To find the biaxial strain in the (001) plane for which the mean nearest-neighbour distance of Si4GeSnC4 (Imm2) equals 1.9821 Å within 0.0010 Å, we run a series of MACE-MPA-0 calculations in MACE 0.3.16. The choice is restricted to the settings -1, 0, +1 and +2 %, since runs are possible at these values only.

We start at 0 %, which gives 1.9894 Å. So far the value is too high. Since stretching a crystal usually moves its atoms apart, the next run moves to the side that this points to, with -1 %, and gives 1.9817 Å. The result falls within the tolerance, which completes the search in two runs.